The question is at what share of N replaced by C the lattice parameter a of ZrHfN2 (P4/mmm) equals 3.282 Å, give or take 0.004 Å. Each run is a PET-OMAD-S calculation in UPET. Calculations can be done at 0, 25, 50, 75 and 100 % and at no other setting.

We start at 0 % and get 3.198 Å. Too low on the first run, at the edge of the range. Only one direction is left to search. With 25 %, the result is 3.216 Å. The direction is right but the step was too short. Going further, to 50 %, gives 3.236 Å. That was the right way, though not far enough. A run further on, at 75 %, gives 3.258 Å. The last step helped but fell short, so we go on to 100 %, which gives 3.281 Å. That matches 3.282 Å within the tolerance, so no more runs are needed.

Below is a summary of the runs, in the sequence they were carried out.

| share replaced (%) | a (Å) |
|---|---|
| 0 | 3.198 |
| 25 | 3.216 |
| 50 | 3.236 |
| 75 | 3.258 |
| 100 | 3.281 |